A search among crystals that contain zinc for a prescribed formation energy

The target is a formation energy of -0.429 eV/atom, within 0.080 eV/atom, among 9 crystals that contain zinc. The formation energy is obtained for one candidate at a time from r2SCAN calculations in VASP. The following table lists the mean nearest-neighbour distance of the candidates, taken from earlier calculations.

```json
[
  {"candidate": "CsZn4P3", "structure": "P4/mmm", "mean nearest-neighbour distance (Å)": 2.5808},
  {"candidate": "MgZnSi2O6", "structure": "C2/c", "mean nearest-neighbour distance (Å)": 1.6953},
  {"candidate": "MgZnGeO4", "structure": "C2/m", "mean nearest-neighbour distance (Å)": 1.8525},
  {"candidate": "ZnSnN2", "structure": "Pca2_1", "mean nearest-neighbour distance (Å)": 2.0286},
  {"candidate": "ZnSnO2", "structure": "C2/m", "mean nearest-neighbour distance (Å)": 2.0949},
  {"candidate": "ZnSnO3", "structure": "R3c", "mean nearest-neighbour distance (Å)": 2.0070},
  {"candidate": "ZnHg2TeSe2", "structure": "P-3m1", "mean nearest-neighbour distance (Å)": 2.8256},
  {"candidate": "MgZnTe2", "structure": "R-3m", "mean nearest-neighbour distance (Å)": 2.9048},
  {"candidate": "ZnCdSn2As2P2", "structure": "P1", "mean nearest-neighbour distance (Å)": 2.4697}
]
```

Earlier results for crystals that contain zinc show that those with a larger mean nearest-neighbour distance mostly have a higher formation energy. This guides the choice of candidates. The first candidate is ZnSnO3, whose formation energy comes out as -1.808 eV/atom. This is too low, so a crystal with a larger mean nearest-neighbour distance is taken next: CsZn4P3, whose mean nearest-neighbour distance is 2.5808 Å. It gives -0.410 eV/atom. The result matches the target of -0.429 eV/atom, so this is the crystal that was looked for.